At which strain along [010] under uniaxial stress does the mean nearest-neighbour distance of Ti2AlGa (Cmmm) come to 2.7969 Å, within 0.0010 Å? Calculations with PET-OMat-S, run in UPET, are used to settle this. No runs can be made between the listed settings, which are -0.75, 0, +0.75 and +1.5 %.

Starting at 0 %, the workflow obtains 2.8106 Å.
The value lies above the target. Since one run alone does not reveal the direction, a second run is made at +0.75 %, which gives 2.8036 Å.
From the last two points, a linear estimate places the target at roughly +1.47 %. The run at +1.5 %, the closest setting on offer, returns 2.7963 Å.
This meets the target within the allowed tolerance, and the search ends with three runs in total.